Screening crystals that contain caesium for a target band gap

Which of 12 crystals that contain caesium reaches a band gap of 6.97 eV, within 0.20 eV? To answer this, the band gap is computed with WC in FLEUR for one candidate at a time. The geometries entering the workflow had already been relaxed using r2SCAN, not the method of the property calculations.

For all candidates the mean atomic mass is known in advance, as the following table shows.

```
candidate                   mean atomic mass (u)
Cs2CdCl4 (I4/mmm)                          74.29
Cs2AgBiBr6 (Fm-3m)                        106.21
Cs3Bi (Fm-3m)                             151.93
CsCaF3 (cubic perovskite)                  46.00
CsCaBr3 (cubic perovskite)                 82.54
CsSnI3 (cubic perovskite)                 126.46
CsCdBr3 (cubic perovskite)                 97.01
CsRbCd2Br6 (Fm-3m)                         92.26
Cs2SnCl6 (Fm-3m)                           66.36
CsGeI2Br (P4/mmm)                         107.85
CsPbI2Br (P4/mmm)                         134.76
CsPbI3 (cubic perovskite)                 144.16
```

The choice is guided by earlier results for crystals that contain caesium, where the band gap is mostly smaller when the mean atomic mass is higher.

The first candidate is CsSnI3, whose band gap comes out as 0.33 eV. This is too low, so the next candidate should have a lower mean atomic mass. The choice is Cs2SnCl6, whose mean atomic mass is 66.36 u, and it gives 2.66 eV. With the last result too low, CsCaF3 is chosen next for its lower mean atomic mass of 46.00 u. Its calculation gives 7.00 eV. The result matches the target of 6.97 eV within the tolerance, so the search stops with this crystal.